## A target band gap among crystals of space group R-3m that contain oxygen

Let's search 11 crystals of space group R-3m that contain oxygen for one whose band gap comes to 7.12 eV, within 0.20 eV, calculating one candidate at a time with HSE06@PBE in GPAW. Just so it's clear where the structures come from, they had been relaxed with PBE beforehand, not with the method used for these values.

For every candidate, we already know the mean atomic mass, listed here:

```
candidate,mean atomic mass (u)
Zn2GaIn3O8,48.07
KYO2,40.00
HfSn3O8,55.22
Al3InCd2O8,39.18
NaBiO2,65.99
Rb2Sn2O3,65.19
PbSb2O6,60.75
HfSiO4,45.10
LaAgO2,69.69
BaSr2P2O8,38.65
Cs2O,93.94
```

Because earlier results for crystals of space group R-3m that contain oxygen show a higher mean atomic mass mostly paired with a smaller band gap, the mean atomic mass guides which candidate to try.

1. First up is KYO2, at 5.70 eV.
2. Below the target. Next is BaSr2P2O8, whose mean atomic mass is lower at 38.65 u, giving 7.06 eV.

Here we have it: this crystal is the one we wanted.